Choosing the biaxial strain in the (001) plane that gives RbKCu2O4 (Amm2) a wanted density

The question here is at which biaxial strain in the (001) plane the density of RbKCu2O4 (Amm2) reaches 3.49 g/cm³, within 0.01 g/cm³, and we answer it with PBEsol calculations in VASP. Now, runs can be done at -1.6, -0.8, 0, +0.8 and +1.6 %, but not at any other setting.

The first run is at 0 %, and it comes out at 3.56 g/cm³. What we have so far is too high. Physics helps here: stretching a crystal usually lowers its density. Following that, the next setting is +0.8 %, and it gives 3.52 g/cm³. Drawing a straight line through the last two points puts the target near +1.40 %, so we go to +1.6 %, the closest available setting, and get 3.49 g/cm³. That is close enough, and with three runs made the search is finished.